For BaTiO3 (cubic perovskite), find the strain along [001] under uniaxial stress that gives a transverse strain of 0.35 %, within 0.07 %. Method rigid-ion Morse, program LAMMPS. Only -2, -1, +1 and +2 % are available as settings.

First run at +1 %: -0.36 %.

The result so far is too low, and a crystal that is stretched in one direction usually shrinks across it. -1 % is therefore next and gives 0.37 %.

That meets the target of 0.35 % within tolerance after two runs. Search complete.